### Screening crystals that contain arsenic for a chosen band gap

The question is which of 10 crystals that contain arsenic has a band gap of 2.610 eV within 0.100 eV. To answer it, we calculate the band gap with r2SCAN0 in VASP 6.6.1, taking the candidates one by one. All crystal structures had first been relaxed with r2SCAN, and the calculations were then carried out on those structures.

As a guide, the following table gives the known mean atomic mass of each candidate.

```json
[
  {"candidate": "KAs4IO6", "structure": "P6/mmm", "mean atomic mass (u)": 46.81},
  {"candidate": "NbCd2SbAs4", "structure": "Pmm2", "mean atomic mass (u)": 92.40},
  {"candidate": "Al2In4SbAs5", "structure": "Cm", "mean atomic mass (u)": 84.13},
  {"candidate": "ZnSnAs2", "structure": "P-4m2", "mean atomic mass (u)": 83.48},
  {"candidate": "TaCd2SbAs4", "structure": "Pmm2", "mean atomic mass (u)": 103.40},
  {"candidate": "Ga2InAsP2", "structure": "Cc", "mean atomic mass (u)": 65.19},
  {"candidate": "Cd2Sn2AsP3", "structure": "C2", "mean atomic mass (u)": 78.76},
  {"candidate": "AlGa2As3", "structure": "I-4m2", "mean atomic mass (u)": 65.20},
  {"candidate": "SrAl2As2", "structure": "P6_3/mmc", "mean atomic mass (u)": 58.29},
  {"candidate": "Al3InAs4", "structure": "P-43m", "mean atomic mass (u)": 61.93}
]
```

Since earlier results for crystals that contain arsenic mostly pair a higher mean atomic mass with a smaller band gap, we can use the mean atomic mass to steer the search among these candidates. The search opens with ZnSnAs2, whose calculated band gap is 1.353 eV. To raise the result, a candidate with a lower mean atomic mass is selected: AlGa2As3 (65.20 u), giving 2.557 eV. This crystal thus meets the target of 2.610 eV within the tolerance, and the search is complete after two runs.